The bulk modulus of HfMn3Fe3Ge6 (P2) is to be brought to 137.05 GPa, within 2.00 GPa, by adjusting the share of Ge replaced by Si. Each run is a PET-OMat-S calculation in UPET 0.3.1. Runs can be performed only at 16.7, 66.7, 83.3 and 100 %.

Starting at 66.7 %, one obtains 154.92 GPa. The value exceeds the target. As one run does not reveal the direction, 100 % is tried next, giving 170.27 GPa. A straight line through the last two runs reaches the target at about 28 %. The nearest available setting, 16.7 %, gives 136.13 GPa. This falls within the tolerance of the target, so the search ends.